The aim is to find, among 12 crystals of four elements, one with a density of 5.65 g/cm³, within 0.30 g/cm³. Candidates are calculated one by one with TM in VASP 6.6.1. Known mean atomic masses of the candidates:

```
candidate	structure	mean atomic mass (u)
Sc2AlInN4	Cmmm	36.0
TiZnGaIr	F-43m	93.8
Ba2ScTaO6	Fm-3m	59.7
LuAl2GaO6	P4/mmm	39.5
Ba2ScHfO6	Fm-3m	59.4
NiCuAu2Sn2	Immm	125.6
AlIn3As3N	P3m1	76.3
Ba2AgSbO6	I4/m	60.0
Mg2GaAgTe4	I-42m	92.1
Ta2NbVN4	Pmm2	70.2
MgZrTlIr	F-43m	128.0
In2Au2SnSb	P-4m2	144.0
```

The choice draws on earlier results for crystals of four elements: there, a higher mean atomic mass usually comes with a higher density.

The first candidate is NiCuAu2Sn2, with a density of 12.12 g/cm³.

Since the result lies above the target, LuAl2GaO6 comes next, with a lower mean atomic mass of 39.5 u. Its value is 6.74 g/cm³.

The value exceeds the target, which points to a lower mean atomic mass. Sc2AlInN4, with 36.0 u, gives 5.43 g/cm³.

This crystal fits the target, and no further candidates are needed.